### A crystal with a prescribed maximum zone-centre phonon frequency without LO shift from among crystals that contain molybdenum

Which of 9 crystals that contain molybdenum reaches a maximum zone-centre phonon frequency without LO shift of 328.2 cm⁻¹, within 5.0 cm⁻¹? To answer this, I computed the maximum zone-centre phonon frequency without LO shift of one candidate at a time with PBE+D3(BJ) in the unnamed code. Earlier calculations provide the bulk modulus for each of the candidates. These values are collected in the table below.

```
candidate           bulk modulus (GPa)
NbMoSe4 (Pmmn)                    55.6
Ta2Mo2TeSe7 (P3m1)                52.4
WMoTe4 (Cm)                       47.8
TiMoS4 (P-6m2)                    55.1
Mo4Te3Se4S (P3m1)                 53.3
MoSeS (R3m)                       59.8
NbMoSe4 (Pmma)                    55.6
V2Mo2O11 (R-3m)                   57.2
Mo4Te3Se5 (Pm)                    51.1
```

The choice of candidates was guided by earlier results for crystals that contain molybdenum, in which a higher bulk modulus was mostly accompanied by a higher maximum zone-centre phonon frequency without LO shift.

The first candidate was Ta2Mo2TeSe7, for which I obtained a maximum zone-centre phonon frequency without LO shift of 336.1 cm⁻¹.

The result lies above the target, which calls for a lower bulk modulus. I took Mo4Te3Se5, at 51.1 GPa, and its calculation gave 330.7 cm⁻¹.

At 330.7 cm⁻¹, the 328.2 cm⁻¹ target is met by Mo4Te3Se5. In all, the search required two runs.